**Finding a wanted defect formation energy among yttrium vacancies**

We search 11 yttrium vacancies for a defect formation energy of 6.62 eV within 0.40 eV, computing one candidate at a time with SevenNet-l3i5 in SevenNet 0.13.0. The following table shows, for each candidate, the outward shift of the neighbours that earlier calculations report.

| candidate | crystal structure | defect | mean outward shift of neighbours (Å) |
|---|---|---|---|
| Y2ScAlO6 | R3 | Y vacancy (site 2 of 2), cell of 39 atoms | 0.31 |
| Y2TaNbO8 | C2 | Y vacancy (site 1 of 2), cell of 23 atoms | 0.18 |
| LuY3O6 | R3 | Y vacancy (site 3 of 3), cell of 29 atoms | 0.30 |
| Y2TeO6 | R-3 | Y vacancy, cell of 35 atoms | 0.19 |
| NaYS2 | R-3m | Y vacancy, cell of 27 atoms | 0.18 |
| YNi2B2C | I4/mmm | Y vacancy, cell of 29 atoms | 0.05 |
| YTaO4 | P2/c | Y vacancy, cell of 23 atoms | 0.26 |
| YAu | CsCl type | Y vacancy, cell of 31 atoms | 0.15 |
| YNbO4 | P2/c | Y vacancy, cell of 23 atoms | 0.28 |
| YScInN3 | P3m1 | Y vacancy, cell of 23 atoms | 0.12 |
| YAlO3 | Imma | Y vacancy, cell of 39 atoms | 0.19 |

Past results for yttrium vacancies guide the search. In these crystals a larger outward shift of the neighbours mostly means a higher defect formation energy.

The first candidate is the Y vacancy in YNbO4, and its defect formation energy comes out as 12.77 eV. The result lies above the target. You move to a smaller outward shift of the neighbours and pick the Y vacancy in Y2TaNbO8 (0.18 Å), which yields 13.91 eV. Contrary to the rule, the Y vacancy in Y2TaNbO8 moves away from the target. So the outward shift of the neighbours is only part of the picture, and the search goes on. Since the value exceeds the target, the Y vacancy in YNi2B2C comes next, with a smaller outward shift of the neighbours of 0.05 Å. It gives 4.32 eV. Since the value falls short of the target, the Y vacancy in YScInN3 comes next, with a larger outward shift of the neighbours of 0.12 Å. It gives 6.89 eV. The value is close enough to 6.62 eV, so this crystal is the answer.